Searching among sheets that contain molybdenum for a chosen energy above the bulk

The task is to find which of 12 sheets that contain molybdenum has an energy above the bulk of 0.491 J/m², give or take 0.006 J/m². Each candidate is calculated in turn with PET-MAD-S 1.6+D3(BJ), using UPET. Earlier calculations already provide the mean nearest-neighbour distance of each candidate, as listed below.

```
candidate            form  mean nearest-neighbour distance (Å)
MoPBr            4 layers                                 2.48
WMoSe4       single layer                                 2.52
WMoSe3S      single layer                                 2.47
Mo5Te2Se8    single layer                                 2.55
WMo2S6       single layer                                 2.40
Li2Mo6P3Cl3      2 layers                                 2.52
W2Mo2Se3S5       2 layers                                 2.43
WMoTeSe3         2 layers                                 2.55
CdMoTeO6         2 layers                                 1.86
Mo2TeS3      single layer                                 2.45
NbReMoS6     single layer                                 2.40
NbReMo2S8    single layer                                 2.40
```

Among sheets that contain molybdenum, a larger mean nearest-neighbour distance has mostly gone together with a lower energy above the bulk in earlier results, and the search makes use of this.

Starting with WMoSe4, we find an energy above the bulk of 0.440 J/m².

The last result lies below the target, which calls for a smaller mean nearest-neighbour distance. The candidate WMo2S6, at 2.40 Å, yields 0.493 J/m².

That result lies within the tolerance, which makes this crystal the one being sought. The search ends after two runs.